We seek, among 10 crystals of space group R3m, a crystal with a volume per atom of 32.10 Å³. A deviation of 0.80 Å³ is accepted. Each candidate is calculated separately with PET-MAD-S 1.6, using UPET. The mean atomic mass requires no new calculation. The table shows it for every candidate.

```
candidate	mean atomic mass (u)
Ga3In2As5	81.34
In2BiP	117.40
GeSn6C9	55.81
In5Sb3AsP	104.53
Si7Ge2Sn	46.06
HfNb2V2N5	53.62
MgZn3HgSe5	81.59
LiSiGe	35.88
VMoC2	42.73
ZrHf2AsC	107.03
```

Among crystals of space group R3m, a higher mean atomic mass mostly goes with a larger volume per atom. We use this to guide the search.

1. A first calculation, for LiSiGe, gives a volume per atom of 19.42 Å³.
2. The result lies below the target. We therefore turn to a crystal with a higher mean atomic mass: MgZn3HgSe5, at 81.59 u. Its value is 24.76 Å³.
3. The value is too low. A higher mean atomic mass is called for, so In5Sb3AsP comes next (104.53 u). The result is 31.67 Å³.

The result matches the target of 32.10 Å³. This crystal is the one sought.